Calculations with r2SCAN in the unnamed plane-wave code are used to find the thickness of a film with (100) faces that brings the density of states near the Fermi level of NiPb3P4 (I-42m) to 0.361 states/eV per atom, within 0.020 states/eV per atom. Before these calculations, the structures had been relaxed with PBE. Calculations are available only at the following settings: 5.9, 8.9, 11.9 and 14.8 Å.

The search begins at 5.9 Å, with a result of 0.646 states/eV per atom. Because the first setting lay at the limit of the range and the value came out too high, only one side is left to search. The run at 8.9 Å gives 0.400 states/eV per atom.

Moving further in the same direction, the run at 14.8 Å gives 0.304 states/eV per atom. Between 8.9 Å and 14.8 Å the target is crossed, so 11.9 Å is tried next, with a result of 0.348 states/eV per atom. This is within the tolerance, which ends the search after four runs.

The following table gives every run in order of execution.

```
thickness (Å)  DOS within 0.2 eV of the Fermi level (states/eV per atom)
5.9                                                                0.646
8.9                                                                0.400
14.8                                                               0.304
11.9                                                               0.348
```